Which of 9 crystals that contain tellurium has an effective electron mass of 0.13 mₑ, within 0.02 mₑ? To answer this, the effective electron mass is computed for each candidate in turn, with LDA in PySCF 2.15.1. These calculations used structures relaxed in advance with rVV10.

The band gap of each candidate, known from earlier calculations, is listed in the following table.

```
candidate    structure  band gap (eV)
GeSb2Te2Se2        R3m            0.3
WMoTe4           P-6m2            0.7
MoTeSe          P6_3mc            0.6
Ge2TeSe         Pmc2_1            0.4
Ge4TeSeS2           Pm            0.7
GeBi3SbTe7        P3m1            0.3
Pb4TeSeS2           Pm            0.3
Sn4TeSeS2           Pm            0.5
Si4Sn4Te9S3         P1            0.9
```

In selecting candidates, use was made of the observation that crystals that contain tellurium with a larger band gap mostly have a larger effective electron mass, according to earlier results.

Starting with MoTeSe, the calculated value is 0.59 mₑ. The result lies above the target, so GeSb2Te2Se2, whose band gap is smaller at 0.3 eV, is calculated next. It yields 0.12 mₑ. This crystal is therefore the one sought.